### Selection by ionisation energy from films that contain aluminium

The search covers 11 films that contain aluminium. Ionisation energy is calculated successively with PBE+D3(BJ) in VASP 6.6.1 until a value within 0.050 eV of 5.335 eV is found. All structures had been relaxed beforehand using PBEsol. Values of the band gap, known from earlier calculations, are:

| candidate | crystal structure | film | band gap (eV) |
|---|---|---|---|
| Li2AlGaO4(010) | C2/m | 4.3 Å | 2.04 |
| AlIn2As3(100) | Imm2 | 4.2 Å | 1.64 |
| CaAlAs(11-20) | P3m1 | 9.9 Å | 0.33 |
| Al2SiGeO7(010) | Cm | 11.8 Å | 2.94 |
| GaAlSb2(11-20) | R3m | 4.3 Å | 1.18 |
| Al3GaInAs5(100) | Imm2 | 8.1 Å | 0.92 |
| Al4PN3(11-20) | P3m1 | 8.2 Å | 1.00 |
| AlGaInAs3(010) | Imm2 | 8.2 Å | 1.00 |
| Al4N3F3(100) | C2 | 16.2 Å | 1.68 |
| Na3AlP2(001) | Ibam | 6.7 Å | 0.96 |
| AlIn2Sb2P(010) | Cm | 8.8 Å | 1.01 |

In earlier results for films that contain aluminium, band gap and ionisation energy mostly rise together: a larger band gap means a higher ionisation energy. This informs which candidate is tried. For Al2SiGeO7(010), the first candidate, the calculation gives 7.096 eV. The value is too high. AlIn2As3(100), whose band gap is smaller at 1.64 eV, is calculated next and gives 5.226 eV. A straight line through the last two results puts the target at a band gap of about 1.72 eV. Of the candidates left, Al4N3F3(100) comes nearest, at 1.68 eV, and it gives 4.762 eV. Al4N3F3(100) does not follow the rule of thumb: its result lies further from the target. Band gap alone does not determine the outcome. Since the value is below the target, Li2AlGaO4(010) is chosen for its larger band gap (2.04 eV). Result: 5.312 eV. This is the crystal being searched for, and the search ends.